For LiF (rock salt), the biaxial strain in the (001) plane that gives a volume per atom of 8.41 Å³ within 0.01 Å³ is determined with PBE, using Quantum ESPRESSO 7.5. No settings other than -0.5, 0, +0.5 and +1 % can be used for runs.

A value of 8.36 Å³ results from the initial run at 0 %. Because stretching a crystal usually gives it more volume, and the value so far is too low, the search was moved to +1 %. A value of 8.46 Å³ was found. A straight line through the last two runs reaches the target at about +0.50 %. The nearest available setting, +0.5 %, gives 8.41 Å³. With this, 8.41 Å³ is reached within the tolerance, and no further setting is tried.

All runs described above are listed below in the order in which they were made.

| strain (%) | volume per atom (Å³) |
|---|---|
| 0 | 8.36 |
| 1 | 8.46 |
| 0.5 | 8.41 |